At which biaxial strain in the (100) plane does the minimum direct gap of AlGaIn2N4 (Cm) come to 0.887 eV, within 0.008 eV? Calculations with PBEsol in SIESTA answer this. The accessible settings are limited to -1, -0.5, 0, +0.5 and +1 %.

The first run, at -1 %, gives 0.999 eV. Result of the first run, made at an extreme setting: too high. This leaves settings on one side only. 0 % is run next and gives 0.927 eV. From a straight line through the two latest results, the target falls at roughly +0.56 %. The closest available setting is +0.5 %. It yields 0.884 eV. This satisfies the tolerance, so no further runs are needed. Total: three runs.